## Tuning the lattice parameter a of W2MoSi6 (Immm) by share of Si replaced by Ge

To see at which share of Si replaced by Ge W2MoSi6 (Immm) attains a lattice parameter a of 3.228 Å, within 0.001 Å, we run a sequence of calculations with SevenNet-0 in SevenNet. It is worth stating the constraint explicitly: the only settings available for runs are 0, 5.56, 8.33 and 16.67 %.

A first run at 16.67 % yields 3.248 Å. With the first run at one end of the range and its value too high, there is only one direction left to search. 5.56 % comes next and yields 3.234 Å.

Treating the last two runs as lying on a straight line, the target falls at about 0.8 %. At 0 %, the nearest available setting, we find 3.228 Å. This is within the tolerance, and the search is complete after three runs.